**Finding the pressure that gives Sc2GaIn2N5 (R3m) a chosen minimum direct gap**

This section asks what pressure brings the minimum direct gap of Sc2GaIn2N5 (R3m) to 2.14 eV. A tolerance of 0.03 eV applies, and the calculations use PBEsol in VASP 6.6.1. Calculations are available only at 0, 5, 10 and 20 GPa.

Starting at 20 GPa, the calculation returns 2.34 eV. The first run used an extreme setting, and its value was too high. Only settings on one side therefore remain. The next run uses 5 GPa. It gives 1.97 eV. A linear estimate based on the two most recent runs gives about 11.9 GPa. The nearest setting available is 10 GPa, and the result there is 2.12 eV. With this value the target is reached within the tolerance. The search is complete.

The table below lists all runs described above. They appear in the order in which they were made.

| pressure (GPa) | minimum direct gap (eV) |
|---|---|
| 20 | 2.34 |
| 5 | 1.97 |
| 10 | 2.12 |